To answer at which biaxial strain in the (001) plane the strain normal to the plane of GaP (zinc blende) reaches 0.66 % within 0.10 %, runs with PBE+rVV10L in VASP 6.6.1 are carried out. Only the settings -1.5, -0.75, +0.75 and +1.5 % were available for the runs.

Starting at -1.5 %, the calculation gives 1.31 %. It is known that a crystal that is stretched in a plane usually gets thinner across it. With the present value too high, the next run therefore uses -0.75 %, which yields 0.66 %. The tolerance is satisfied at this point, which concludes the search.